**Locating a desired value of effective hole mass among crystals that contain oxygen**

To find which of 8 crystals that contain oxygen reaches an effective hole mass of 1.58 mₑ to within 0.05 mₑ, candidates were calculated in turn using BEEF-vdW as implemented in VASP. Before the calculations, the structures were relaxed with HSE06.

Values of the band gap from earlier calculations are available for all candidates and are given in the table.

| candidate | structure | band gap (eV) |
|---|---|---|
| TiSi3O8 | P3m1 | 4.32 |
| LaBiTeO2 | I4mm | 0.92 |
| La2MgHfO6 | R-3 | 4.12 |
| Ba3MoO6 | C2/m | 2.13 |
| Ca2Ti2SO5 | Fmm2 | 2.32 |
| Ag2HgSiSe3O | Cm | 0.31 |
| Ti3SiO8 | P3m1 | 3.42 |
| Ag2HgSiTe2SeO | Cm | 0.40 |

Among crystals that contain oxygen, a larger band gap has in earlier results mostly gone with a larger effective hole mass, which served as a guide in choosing the next candidate. The first candidate is La2MgHfO6, whose effective hole mass comes out as 1.14 mₑ. This is too low, so a crystal with a larger band gap is taken next: TiSi3O8, with a band gap of 4.32 eV. It gives 1.55 mₑ. This crystal is therefore the one that was sought, and the search ended there.